This search goes through 14 films that contain oxygen to find one with an electron affinity of 2.3 eV within 0.2 eV. The calculations use r2SCAN in VASP, one crystal at a time. Before these calculations, all structures were relaxed with PBEsol.

The table below gives the band gap of the candidates, as obtained in earlier calculations.

```
candidate        crystal structure                     film  band gap (eV)
SiO2(110)                        –   12 Å, O at the surface          4.658
K2SeCl2O5(010)                   –  11 Å, Se at the surface          2.644
Gd2O3(0001)                  P-3m1                    5.8 Å          3.819
CdO(110)               zinc blende                    5.4 Å          1.032
LaCO(010)                     C2/m                    7.9 Å          3.181
MgGaInO4(11-20)                R3m                    6.7 Å          2.324
Li9CuO5(311)                     –  14 Å, Cu at the surface          2.223
GeSnO4(001)                P-42_1m                   12.2 Å          0.517
ZrTiO4(100)                   C2/m                   10.1 Å          2.392
ZrHfO4(100)                   Pmmn                    5.4 Å          3.011
MgZnO2(100)                   Pmmn                    9.0 Å          1.358
KTi2AlO6(110)                 Amm2                    6.4 Å          0.725
AgIO4(100)                   I-42m                   10.4 Å          0.630
HfSiO4(100)                 P4/nbm                    5.0 Å          5.113
```

Among films that contain oxygen, a larger band gap has mostly gone together with a smaller electron affinity in earlier results. The search uses this as a guide. The first candidate is GeSnO4(001), and its electron affinity comes out as 5.6 eV. This is too high, so a crystal with a larger band gap is next: Gd2O3(0001), whose band gap is 3.819 eV. It gives 2.3 eV. The search is complete after two runs, with this crystal as the result.